This record follows a search for the strain along [1-100] under uniaxial stress that brings the transverse strain of Sr4PtO6 (R-3c) to 0.58 %, within 0.06 %. All runs used SevenNet-0 in SevenNet. Results can be looked up for the settings -2, -1, +1 and +2 %, but not for any intermediate setting.

The first run, at -1 %, gives 0.29 %. Given that the value is too low and that a crystal that is stretched in one direction usually shrinks across it, the appropriate next setting is -2 %. It yields 0.60 %. With this result the target of 0.58 % is met, and the search ends. Interpolation between the runs places an exact 0.58 % at about -1.94 %.